Among 13 sheets that contain germanium, a crystal with a band gap of 1.480 eV is sought, within a tolerance of 0.100 eV. Each candidate is calculated in turn, with rVV10 in the unnamed plane-wave code.

From previous calculations, the following values of the mean nearest-neighbour distance are known for the candidates.

```
candidate            form  mean nearest-neighbour distance (Å)
Ge2Te3           2 layers                                 2.68
CdGeSe3      single layer                                 2.69
Sc2GeTe2Se2  single layer                                 2.76
Sc2Ge2Se5    single layer                                 2.76
GeS              4 layers                                 2.48
MgGeSn2O4    single layer                                 2.05
GeSnSeS      single layer                                 2.58
Ge3SnSe2S2       2 layers                                 2.54
GeSe         single layer                                 2.58
HfTiGe2Te8   single layer                                 2.76
InGeBiTe4    single layer                                 3.02
GeSnS2           3 layers                                 2.53
GeSnF4       single layer                                 2.01
```

The choice is guided by a trend seen in earlier results for sheets that contain germanium: where the mean nearest-neighbour distance is larger, the band gap is mostly smaller.

First, HfTiGe2Te8 was calculated, giving 0.465 eV.

The result falls short of the target. The next candidate is therefore GeS, whose mean nearest-neighbour distance is smaller at 2.48 Å. Its result was 1.471 eV.

The result matches the target of 1.480 eV, so this is the crystal that was looked for. The search took two runs.